This entry searches 10 cadmium-doped crystals for a substitution energy of 3.0 eV. A deviation of 0.1 eV is accepted. Each candidate is calculated in turn with SevenNet-0 in SevenNet 0.13.0. The distance to the site's neighbours of every candidate is known from earlier calculations. It is listed below.

| candidate | crystal structure | defect | mean distance to neighbours (Å) |
|---|---|---|---|
| LiGaTe2 | I-42d | Cd-doped, cell of 40 atoms | 2.84 |
| AlB2 | P6/mmm | Cd-doped, cell of 24 atoms | 2.57 |
| Ta2NbAl12W | Pmmm | Cd-doped, cell of 32 atoms | 2.89 |
| Li5Tl2 | R-3m | Cd-doped, cell of 28 atoms | 3.09 |
| Sc2GaInO6 | R3 | Cd-doped, cell of 40 atoms | 2.29 |
| TaNbAl2O8 | Cm | Cd-doped, cell of 36 atoms | 2.23 |
| Ga2In2SeS3 | Pm | Cd-doped, cell of 32 atoms | 2.65 |
| Li3Al2 | R-3m | Cd-doped, +1% biaxial strain in the (0001) plane, cell of 35 atoms | 2.98 |
| Cr2AlC | P6_3/mmc | Cd-doped, cell of 32 atoms | 2.83 |
| ScAlIn2N4 | P2/m | Cd-doped, −1% biaxial strain in the (001) plane, cell of 32 atoms | 2.35 |

Earlier results for cadmium-doped crystals show a trend. Those with a larger distance to the site's neighbours mostly have a lower substitution energy. This guides the choice of candidate.

1. The first candidate is Cd-doped Ta2NbAl12W. Its substitution energy comes out as 1.4 eV.
2. The value is too low. The search moves to a smaller distance to the site's neighbours. For Cd-doped Ga2In2SeS3, with 2.65 Å, the result is 0.4 eV.
3. The calculation for Cd-doped Ga2In2SeS3 did not bring the target closer. Clearly the distance to the site's neighbours does not decide alone. The search continues. A result that is too low calls for a smaller distance to the site's neighbours. The candidate Cd-doped Sc2GaInO6 has 2.29 Å. It yields 3.0 eV.

This result meets the target of 3.0 eV. The search ends with this crystal.